Volume per atom of MoB (I4_1/amd) as a function of strain along [100] under uniaxial stress

This section finds, by PBEsol calculations in VASP, the strain along [100] under uniaxial stress at which the volume per atom of MoB (I4_1/amd) comes within 0.009 Å³ of 10.301 Å³. Calculations are available only at 0, +1, +2 and +3 %.

At 0 %, the calculation yields 10.175 Å³. It is known that stretching a crystal usually gives it more volume. As the value so far is too low, the search continued with +1 %. The result was 10.224 Å³.

A straight line through the last two runs reaches the target at about +2.6 %. The nearest available setting is +3 %, which gives 10.319 Å³. The target lies between the results at +1 % and +3 %, so the next run is at +2 %, between the two. It gives 10.272 Å³. Between the adjacent settings +2 % and +3 % the result passes the target 10.301 Å³, but neither value is within the tolerance. The nearest result belongs to +3 % and is 10.319 Å³. Interpolating linearly, the target would be reached at about +2.6 %.